Searching crystals that contain tellurium for a given mean nearest-neighbour distance

The runs below search 12 crystals that contain tellurium for one whose mean nearest-neighbour distance is 2.3203 Å, allowing 0.0300 Å either way. Each run covers one candidate and uses r2SCAN+D4 in VASP. Below, the candidates are listed with their mean atomic mass, which did not need to be calculated for the search.

| candidate | mean atomic mass (u) |
|---|---|
| InBiTe3 (R3m) | 141 |
| Si2Te3S (Cm) | 79 |
| BiTe (P-3m1) | 168 |
| GaTe (R3m) | 99 |
| Zn4Te3Se (P3m1) | 90 |
| Bi2Sb2Te3Se3 (C2/m) | 128 |
| Sr2MgTeO6 (P4/mmm) | 42 |
| MgHg3Te4 (P-43m) | 142 |
| AgInTe2 (P-4m2) | 119 |
| GaInAg2Te4 (Fmm2) | 114 |
| BiSbTe3 (R-3m) | 143 |
| AgInTe2 (P4/mmm) | 119 |

Earlier results for crystals that contain tellurium show that those with a higher mean atomic mass mostly have a larger mean nearest-neighbour distance. This guides the choice of candidates.

1. Zn4Te3Se is calculated first, with a result of 2.5620 Å.
2. Too high, so the next choice is Si2Te3S, whose mean atomic mass is lower (79 u). The result is 2.3345 Å.

It matches the target of 2.3203 Å, so the search ends here.